# Target change in volume per atom for Sc3InN4 (Pm-3m): search over pressure

We search for the pressure that brings the change in volume per atom of Sc3InN4 (Pm-3m) to -6.0 %, allowing 0.3 %, using LDA in VASP. The setting can take the values 5, 10, 15 and 20 GPa, and runs at intermediate settings are not possible.

The search begins at 5 GPa, which gives -2.2 %. Run one was made at the edge of the available settings. Its value was too high, which leaves settings on one side only. Setting 10 GPa comes next and gives -4.1 %. The straight line through the last two results meets the target at roughly 15.0 GPa. Running at the nearest setting, 15 GPa, gives -5.9 %. With this, the target is met and the search is complete.

All runs so far are collected below in the order they were carried out.

```
pressure (GPa),change in volume (%)
5,-2.2
10,-4.1
15,-5.9
```